Mean nearest-neighbour distance across crystals that contain nitrogen

Question: which of 8 crystals that contain nitrogen has a mean nearest-neighbour distance of 1.791 Å, within 0.020 Å? We calculate the mean nearest-neighbour distance one candidate at a time, using optB86b-vdW in VASP 6.6.1.

We list the mean atomic mass of each candidate, which is already known.

```
candidate,structure,mean atomic mass (u)
In4PN3,P-43m,66.5
TiWN2,P4/mmm,64.9
Sc3Al2N5,I4/mmm,25.9
Zr5C2N3,P-6m2,52.2
WMoN2,Pmm2,77.0
Al2PN,R3m,24.7
AlBN2,P3m1,16.5
CuSiN2,P-6m2,29.9
```

We pick candidates using earlier results for crystals that contain nitrogen. In that group, mean atomic masses and mean nearest-neighbour distances mostly rise together.

We start with WMoN2. The result is 2.172 Å.

Too high. We move to a lower mean atomic mass and try CuSiN2 (29.9 u). The result is 1.784 Å.

This is the crystal the search was after. It took two runs to find it.